At what biaxial strain in the (0001) plane does the volume per atom of ScIn3N4 (P3m1) reach 15.397 Å³, within 0.020 Å³? Calculations with PET-MAD-S 1.6 in UPET are used to answer this. The settings open to calculation are restricted to -1.6, -0.8, 0, +0.8 and +1.6 %.

Starting at 0 %, one obtains 15.293 Å³.

The search has so far produced a value that is too low. Because stretching a crystal usually gives it more volume, it proceeds to +0.8 %, where the result is 15.406 Å³.

With 15.406 Å³ at +0.8 %, the result is within tolerance, and the search ends after two runs.

The runs, interpolated, put exactly 15.397 Å³ at a setting of about +0.736 %.